We ask at which thickness of a film with (10-10) faces the ionisation energy of ZnSe (wurtzite) reaches 5.869 eV, within 0.004 eV. We answer this with LDA calculations in GPAW 26.7.0. We used structures relaxed previously with r2SCAN. Calculations are available only at 3.5, 7, 10.5 and 14 Å.

We start at 3.5 Å. This gives 5.979 eV.

The first run used a setting at one end of the range and gave a value that is too high. Only settings on one side remain. The next run therefore uses 10.5 Å, which gives 5.880 eV.

The last step approached the target without reaching it. We push on to 14 Å and obtain 5.871 eV.

It matches 5.869 eV within the tolerance. The search ends after three runs.

All runs are listed below in the order in which they were made.

| thickness (Å) | ionisation energy (eV) |
|---|---|
| 3.5 | 5.979 |
| 10.5 | 5.880 |
| 14 | 5.871 |